Target: a transverse strain of 0.098 % for TiSi2 (Fddd), within 0.010 %. The strain along [010] under uniaxial stress is varied, and each run is calculated with PBE in VASP 6.6.1. Results can be obtained for -1.5, -0.75, +0.75 and +1.5 %, but not for intermediate or other settings.

A first run at +1.5 % gives −0.092 %. The current value is too low, and a crystal that is stretched in one direction usually shrinks across it. The search therefore moves to −0.75 %, which yields 0.049 %.

Fitting a straight line to the last two runs puts the target near −1.53 %. At −1.5 %, the nearest available setting, the result is 0.100 %. With 0.100 % at −1.5 %, the search ends after three runs.

The runs described above are collected below in the order performed.

| strain (%) | transverse strain (%) |
|---|---|
| 1.5 | −0.092 |
| −0.75 | 0.049 |
| −1.5 | 0.100 |